**Finding the biaxial strain in the (0001) plane for a set band gap in MgS (P3m1)**

Runs with HSE06@PBE in GPAW 26.7.0 determine the biaxial strain in the (0001) plane at which MgS (P3m1) has a band gap of 4.219 eV, within 0.020 eV. Before these calculations, a relaxation with PBE fixed the crystal structures. Runs are possible at -1, 0, +1 and +2 % only.

The first run, at 0 %, gives 4.355 eV. Too high so far. Since one run cannot show the direction, the search tries +1 % next, which gives 4.220 eV. This result is close enough to 4.219 eV, and the search ends after two runs.